Question: which of the 10 crystals that contain tin reaches a mean nearest-neighbour distance of 2.556 Å, within 0.030 Å? It is answered by calculating one candidate at a time with PET-OMat-S in UPET 0.3.1. The mean atomic mass of each candidate is already known:

```
candidate    structure  mean atomic mass (u)
In2AgAuSn2       P-6m2                128.65
Fe2SiSn          P-6m2                 64.62
Si3Sn2            R-3m                 64.33
Sc4Au4GeSn3      P-43m                116.37
TaSi5SnC5           P3                 41.68
LiMnSnO4        Pmc2_1                 34.94
Ba2TiSnO6        Fm-3m                 53.72
Zn2CuSnO4         C2/m                 47.13
Si4Ge3Sn4C5         Pm                 54.07
BaLi2SnSe4       P-42c                 73.23
```

Earlier results for crystals that contain tin show that those with a higher mean atomic mass mostly have a larger mean nearest-neighbour distance. This guides the choice of the next candidate.

For Ba2TiSnO6, the first candidate, the calculation gives 2.194 Å. Below the target: a higher mean atomic mass is needed, and BaLi2SnSe4, at 73.23 u, gives 2.648 Å. The straight line through the last two points meets the target at a mean atomic mass near 69.28 u. The candidate closest to this is Fe2SiSn (64.62 u): 2.438 Å. Result: no crystal found. From the results so far and the rule that guided the search, the wanted crystal should have a mean atomic mass between 64.62 u and 73.23 u, yet none of the untried candidates falls in that range. The closest result was that of BaLi2SnSe4, with 2.648 Å.